## Locating the biaxial strain in the (001) plane at which Si (Pm-3m) reached the desired density

In this section, the biaxial strain in the (001) plane was sought at which the density of Si (Pm-3m) reached 2.946 g/cm³ to within 0.008 g/cm³. The runs were made with PET-MAD-S 1.6 in UPET. Only the settings 0, +0.75, +1.5 and +2.25 % were open to calculation.

Starting at 0 %, the calculation gave 2.967 g/cm³.

The current result was too high. As stretching a crystal usually lowers its density, the setting was moved to +0.75 %, where the value came out at 2.929 g/cm³. The search ended without success. Between the neighbouring settings 0 % and +0.75 % the result crossed the target of 2.946 g/cm³, but both values lay outside the tolerance. The nearer of the two was +0.75 %, at 2.929 g/cm³, and a straight line between them gave about +0.41 % for the target.